Task: find the biaxial strain in the (001) plane at which the mean nearest-neighbour distance of HfTiO4 (P-42_1m) reaches 1.9781 Å, within 0.0005 Å. Calculations use MS2 in VASP 6.6.1. No settings other than -1.6, -0.8, 0, +0.8 and +1.6 % can be run.

At +0.8 %, the first calculation yields 1.9838 Å.

The result so far is too high, and stretching a crystal usually moves its atoms apart. On that basis the search continues with 0 %, which returns 1.9811 Å.

The last two runs, joined by a straight line, point to roughly -0.89 %. Run at -0.8 %: 1.9780 Å.

This agrees with the target within tolerance, which ends the search.